We look for a crystal with a band gap of 1.335 eV, give or take 0.100 eV, among 9 crystals that contain sulfur. The band gap is computed for one candidate after another, with G0W0@PBE in ABINIT 10.8.3. The crystal structures used here had been relaxed beforehand with PBE. Below is the mean atomic mass for all candidates, known before the search starts.

```json
[
  {"candidate": "FeS2 (Pnnm)", "mean atomic mass (u)": 40},
  {"candidate": "Cd2HgSeS2 (P3m1)", "mean atomic mass (u)": 95},
  {"candidate": "MgS (rock salt)", "mean atomic mass (u)": 28},
  {"candidate": "SiS2 (I-42d)", "mean atomic mass (u)": 31},
  {"candidate": "ZnBeS2 (P3m1)", "mean atomic mass (u)": 35},
  {"candidate": "LiCuS (P6_3/mmc)", "mean atomic mass (u)": 34},
  {"candidate": "MgZn2SeS2 (P3m1)", "mean atomic mass (u)": 50},
  {"candidate": "TiPbSO2 (P4mm)", "mean atomic mass (u)": 64},
  {"candidate": "MgHgS2 (P3m1)", "mean atomic mass (u)": 72}
]
```

Past results for crystals that contain sulfur point the way: a higher mean atomic mass has mostly come with a smaller band gap, and the choice follows from that.

The first candidate is TiPbSO2, and its band gap comes out as 2.382 eV. The value lies above the target, and MgHgS2, whose mean atomic mass of 72 u is higher, is tried next. The result is 1.410 eV. That matches the target of 1.335 eV, and the search ends after two runs.